This search varies the biaxial strain in the (001) plane for AlGaIn2N4 (I-4). The target is a minimum direct gap of 2.378 eV, give or take 0.020 eV. The calculations use PBE0@PBE in GPAW. All structures come from an earlier relaxation with PBEsol. Calculations can be done for -1.5, 0, +1.5 and +3 % and for no other setting.

We start at 0 %. The result is 2.649 eV.

This is too high. One run does not show which way to go. A second run at -1.5 % gives 2.732 eV.

The result moved away from the target. Reversing the direction, we run at +1.5 % and get 2.507 eV.

The last two runs, joined by a straight line, hit the target near +3.2 %. The closest available setting is +3 %, which gives 2.380 eV.

This result meets the target. The search stops after four runs.

All runs described above are listed here in order.

| strain (%) | minimum direct gap (eV) |
|---|---|
| 0 | 2.649 |
| -1.5 | 2.732 |
| 1.5 | 2.507 |
| 3 | 2.380 |